**Target Poisson's ratio of Sn (diamond) by varying the pressure**

We searched for the pressure that brings the Poisson's ratio of Sn (diamond) to 0.333 within 0.004, using PBEsol in VASP. Runs are available only at 0, 2, 4 and 6 GPa.

The run at 2 GPa comes first and gives 0.312. That is too low, and one run does not show which way to go, so a second run follows at 6 GPa. It gives 0.352. From a straight line through the last two runs, the estimate is 4.1 GPa. The run at 4 GPa, nearest to it, gives 0.335. The result is within tolerance, which ends the search after three runs.